### Thickness of a hydrogen-capped film with (111) faces as a means of setting the band gap of Si (diamond)

The question addressed here is what thickness of a hydrogen-capped film with (111) faces gives Si (diamond) a band gap of 0.892 eV, allowing a deviation of 0.020 eV. It is answered by calculations with PBEsol in CP2K 2026.2. The crystal structures used here had previously been relaxed with PBE. Results can be obtained at 9.5, 12.6, 15.8 and 19 Å, but not at intermediate or further settings.

The value obtained at 15.8 Å, the starting point, is 0.945 eV.
A second run at 9.5 Å is needed to find the direction, since the value so far is too high. It returns 1.211 eV.
The last step went in the wrong direction, so the next run is made on the other side, at 19 Å, giving 0.886 eV.
This value meets the target within the tolerance, and the search is therefore complete.